Finding the biaxial strain in the (10-10) plane at which MgCdS2 (R3m) reaches a given density

At which biaxial strain in the (10-10) plane does the density of MgCdS2 (R3m) come to 3.47 g/cm³, to within 0.01 g/cm³? We answer this question with MACE-MPA-0 calculations in MACE. The search is restricted to the settings at which runs can be performed, namely -3, -1.5, 0, +1.5 and +3 %.

A first calculation at 0 % gives a value of 3.38 g/cm³. As the value found so far is too low and stretching a crystal usually lowers its density, the search continues with -3 %. The result at this setting is 3.47 g/cm³. This lies within the tolerance of the target, and the search ends here after two runs.